We searched for the share of Sb replaced by As that brought the density of Ga2SbP (P-4m2) to 4.77 g/cm³, to within 0.01 g/cm³, using PET-OMAD-S calculations in UPET. Only a fixed set of settings was available for the simulations: 0, 33.3, 66.7 and 100 %.

A first calculation at 33.3 % yielded 4.97 g/cm³.

The value was above the target, but one run gave no direction, so the next was made at 100 %, giving 4.77 g/cm³. This matched 4.77 g/cm³ closely enough, and the search was complete.